The goal here is to find the biaxial strain in the (001) plane at which SiC3 (P-4m2) has a strain normal to the plane of -0.87 %, within 0.08 %. We answer this with PBEsol, using SIESTA 5.4.2. The runs can only be made at the following settings: -2, -1, +1 and +2 %.

The first run, at -1 %, gives 0.42 %.

We know that a crystal that is stretched in a plane usually gets thinner across it. With the current value too high, this points to +2 % as the next setting, which gives -0.85 %. With -0.85 % at +2 %, the target is reached, and the search is complete.